# Selecting one of the crystals of two elements by its longitudinal speed of sound

Among 9 crystals of two elements, I looked for one with a longitudinal speed of sound of 4.5 km/s (within 0.1 km/s), calculating candidates one by one with PBE in VASP. For each candidate, the volume per atom from earlier calculations is as follows.

```
candidate   structure  volume per atom (Å³)
Cu3Pd      Cu3Au type                12.884
Cu2O            Pn-3m                13.330
SnS2            Fd-3m                24.422
TaCd3      Cu3Au type                19.864
AlNi           P4/mmm                12.100
PtBi2          I4/mmm                25.720
MnCo        CsCl type                11.610
SrCd        CsCl type                33.749
K3P          P6_3/mmc                36.162
```

Earlier results for crystals of two elements show that those with a larger volume per atom mostly have a lower longitudinal speed of sound, and this is used to guide the choice of candidates.

Starting with Cu3Pd, the result is 4.7 km/s. Since the result is above the target, I chose a crystal with a larger volume per atom, namely Cu2O (13.330 Å³), which gave 4.5 km/s. This crystal is accordingly the one that was being looked for, and no further candidates need to be examined.